# Selecting among crystals that contain tantalum by formation energy

The task is to find, among 10 crystals that contain tantalum, a crystal with a formation energy of -1.7987 eV/atom. The tolerance is 0.1000 eV/atom. The calculations use WC in SIESTA 5.4.2, one candidate at a time. Earlier calculations give the mean nearest-neighbour distance of each candidate. The table lists them.

| candidate | mean nearest-neighbour distance (Å) |
|---|---|
| TaTeF2 (P4/mmm) | 2.181 |
| K2TaNbO6 (P4/mmm) | 2.158 |
| TaW2N3 (P-62m) | 2.199 |
| MgTa2Au (Pmmm) | 2.771 |
| Ta5Nb3N8 (Amm2) | 2.197 |
| ScTaPb2O6 (P4/mmm) | 2.137 |
| HfTiTaN3 (P3m1) | 2.175 |
| TaNbSb2 (Cm) | 2.789 |
| Hf2TaC (Imm2) | 2.290 |
| Ta4GeC3 (P-43m) | 2.147 |

For crystals that contain tantalum, earlier results link mean nearest-neighbour distance and formation energy. When the mean nearest-neighbour distance is larger, the formation energy is mostly higher as well. This guides the search.

The first crystal tried is Hf2TaC. The result is -0.1488 eV/atom.

The value is too high. We therefore choose a crystal with a smaller mean nearest-neighbour distance. That crystal is ScTaPb2O6, with 2.137 Å. It gives -2.5739 eV/atom.

Drawing a straight line through the two latest results gives a mean nearest-neighbour distance of about 2.186 Å. The nearest candidate left is TaTeF2, with a mean nearest-neighbour distance of 2.181 Å. Its result is -1.7471 eV/atom.

This crystal meets the target within the tolerance. No further candidates are needed.